The question is which of 14 films with (110) faces has an ionisation energy of 5.09 eV, within 0.08 eV. I calculate the ionisation energy for one candidate at a time with PBE in GPAW. I took the crystal structures from a previous relaxation with PBEsol.

Known values of the band gap, from earlier calculations, for each candidate:

```
candidate,crystal structure,film,band gap (eV)
GeSnSeS(110),Pmc2_1,11.7 Å,0.8
BAs(110),zinc blende,6.8 Å,0.4
InTe(110),C2/m,12.4 Å,0.2
In2Se3(110),Imm2,7.7 Å,1.5
LiF(110),rock salt,4.3 Å,5.7
CdTe(110),zinc blende,13.8 Å,1.3
ZnSnP2(110),I-42d,7.9 Å,0.7
AlP(110),zinc blende,5.8 Å,0.4
HfSnS4(110),Imma,7.7 Å,0.9
MgF2(110),rutile,6.5 Å,6.1
NaCl(110),rock salt,4.0 Å,4.5
AlAs(110),zinc blende,14.1 Å,0.8
NaC(110),I4_1/acd,7.1 Å,3.4
ZrHfO4(110),I4_1/a,7.1 Å,3.5
```

I guide the choice by a trend seen in earlier results for films with (110) faces: those with a larger band gap mostly have a higher ionisation energy.

I start with MgF2(110). Its ionisation energy comes out as 9.11 eV.

The value is above the target. I move to BAs(110), whose band gap is smaller (0.4 eV), and obtain 5.23 eV.

I estimate with a straight line through the last two results that the target lies at a band gap of about 0.2 eV. The nearest remaining candidate, InTe(110) (0.2 eV), gives 5.14 eV.

That matches the target of 5.09 eV within the tolerance, and I stop after three runs.